We want a crystal with a formation energy of -0.92 eV/atom, within 0.09 eV/atom, from a list of 12 crystals of three elements. Method: PBEsol, program: unnamed code, one candidate per run. The candidates with their known mean atomic mass:

```json
[
  {"candidate": "SrSnO3", "structure": "R-3c", "mean atomic mass (u)": 50.9},
  {"candidate": "Ti4Co5Ni", "structure": "P4/mmm", "mean atomic mass (u)": 54.5},
  {"candidate": "Ga3AsP2", "structure": "Cmc2_1", "mean atomic mass (u)": 57.7},
  {"candidate": "Sc3AgN", "structure": "Pm-3m", "mean atomic mass (u)": 51.3},
  {"candidate": "VWC2", "structure": "P-4m2", "mean atomic mass (u)": 64.7},
  {"candidate": "Ta3PC2", "structure": "R32", "mean atomic mass (u)": 99.6},
  {"candidate": "Ga2PCl", "structure": "R-3m", "mean atomic mass (u)": 51.5},
  {"candidate": "AlCo2Ag", "structure": "P4/mmm", "mean atomic mass (u)": 63.2},
  {"candidate": "SiGeO4", "structure": "C2", "mean atomic mass (u)": 27.5},
  {"candidate": "Y2Ni2Ge", "structure": "Immm", "mean atomic mass (u)": 73.6},
  {"candidate": "SiGe3Sn4", "structure": "Pm", "mean atomic mass (u)": 90.1},
  {"candidate": "Co2SiGe", "structure": "P2_1/m", "mean atomic mass (u)": 54.6}
]
```

Earlier work on crystals of three elements suggests a rule of thumb: where the mean atomic mass is higher, the formation energy is mostly higher too. We follow it here.

1. Starting with Co2SiGe: -0.44 eV/atom.
2. Too high, so we chose SrSnO3, with a lower mean atomic mass of 50.9 u. It gives -2.32 eV/atom.
3. Below target. Next is Ti4Co5Ni, with a higher mean atomic mass (54.5 u). Result: -0.32 eV/atom.
4. The last result is above the target, so the search moves to a lower mean atomic mass. Sc3AgN, with 51.3 u, gives -0.97 eV/atom.

This one fits -0.92 eV/atom within the tolerance, so the search ends here after four runs.